There are 14 crystals that contain caesium to choose from, and the target is a Debye temperature of 176.4 K, within 3.0 K. Each candidate gets its own PBEsol calculation in GPAW. For every candidate, the mean nearest-neighbour distance is known from previous calculations:

```
candidate	structure	mean nearest-neighbour distance (Å)
Cs2Se3	Cmc2_1	2.849
CsSnCl3	cubic perovskite	2.975
CsRbCd2Br6	Fm-3m	2.958
CsRbSnF6	P3m1	2.216
CsHgSb	P6_3/mmc	3.208
Cs2NaSbCl6	Fm-3m	2.868
Cs2CdPbBr6	Fm-3m	3.008
CsRbNaYCl6	F-43m	2.836
CsAg3Cl4	Pm-3m	2.950
CsNaGeH6	F-43m	1.916
Cs2InAgBr2Cl4	I4/mmm	2.809
CsLiTe	P4/nmm	3.165
Cs3CuGe4	Pmmn	2.891
CsSrBrCl2	P4mm	3.001
```

Among crystals that contain caesium, a larger mean nearest-neighbour distance has mostly gone together with a lower Debye temperature in earlier results, and that pattern guides the search. Starting with Cs2Se3, the calculation gives 125.5 K. Since the value is below the target, CsRbSnF6 follows, its mean nearest-neighbour distance of 2.216 Å being smaller. It returns 199.4 K. Since the value is above the target, Cs2InAgBr2Cl4 follows, its mean nearest-neighbour distance of 2.809 Å being larger. It returns 174.2 K. That matches the target of 176.4 K, so this crystal is the one sought.